# Finding the strain along [0001] under uniaxial stress that gives Ga2O3 (R-3) a chosen band gap

At what strain along [0001] under uniaxial stress does the band gap of Ga2O3 (R-3) come to 2.60 eV, give or take 0.02 eV? This search answers the question with PBEsol calculations run in VASP. Runs are available at -1.2, 0, +1.2 and +2.4 % and at no other settings.

We begin at 0 % and obtain 2.70 eV. The result is too high, but a single run says nothing about which way to go. A second run at +1.2 % gives 2.65 eV. The linear estimate from the last two runs is about +2.4 %. The nearest setting we can use is +2.4 %, and it gives 2.57 eV. Since +1.2 % and +2.4 % are neighbours among the available settings and the target of 2.60 eV lies between their results, there is nothing further to try. Neither result is within the tolerance. The nearer one belongs to +2.4 %, at 2.57 eV. Interpolating linearly between them, the target would be met at roughly +1.9 %.